Among 13 crystals that contain indium, one with a volume per atom of 35.185 Å³ is sought. The tolerance is 0.600 Å³. Calculations use r2SCAN in the unnamed plane-wave code and cover one candidate per run. The table lists the known mean atomic mass of each candidate.

```
candidate           mean atomic mass (u)
AlGa2In3As6 (C222)                    80
La5In3 (P6_3/mcm)                    130
In5As2PN2 (R3m)                       78
InCu2Ag (P-6m2)                       87
Ba3In2S3O3 (Imm2)                     71
GaIn2P3 (P3m1)                        65
SrMg2AlIn (I4mm)                      56
MgInAgSe3 (Cm)                        81
ScInN2 (Cm)                           47
AlIn5As2P4 (P3m1)                     73
InCuSe2 (R-3m)                        84
In2Si2O7 (C2/m)                       36
YSc2In2N5 (R-3m)                      48
```

Earlier results for crystals that contain indium show a trend. Those with a higher mean atomic mass mostly have a larger volume per atom. This guides the choice of candidates.

Run 1: In5As2PN2. Result: 22.356 Å³. The value lies below the target. So the next candidate should have a higher mean atomic mass. La5In3 is chosen, at 130 u. Its result is 34.904 Å³. Its value meets the target of 35.185 Å³ within the tolerance. The search stops with this crystal.